Finding a crystal with a specified volume per atom among crystals of space group Pm

Among 12 crystals of space group Pm, we seek one with a volume per atom of 20.836 Å³ within 0.600 Å³. The calculations use LDA as implemented in CP2K, one candidate at a time.

The following table gives the known mean atomic mass for all candidates.

| candidate | mean atomic mass (u) |
|---|---|
| Al3GaSb4 | 80 |
| AlGa2InP4 | 51 |
| In3Ni4Si3 | 66 |
| GeSnS2 | 64 |
| CdCoSb2S2 | 80 |
| Ga3InSb2As2 | 90 |
| GaIn3Sb2AsP | 95 |
| CdSiH2O4 | 26 |
| Ti3NiSi4 | 39 |
| BiSb3Te6 | 134 |
| SiGe8Sn6C5 | 69 |
| SiGe4SnN8 | 39 |

The choice of candidates follows a trend in earlier results for crystals of space group Pm. There, a higher mean atomic mass mostly comes with a larger volume per atom.

We start with Al3GaSb4, which gives 28.223 Å³.

The value lies above the target, so we move to a lower mean atomic mass. AlGa2InP4 has 51 u and gives 21.025 Å³.

With this result inside the tolerance, the search identifies this crystal and stops.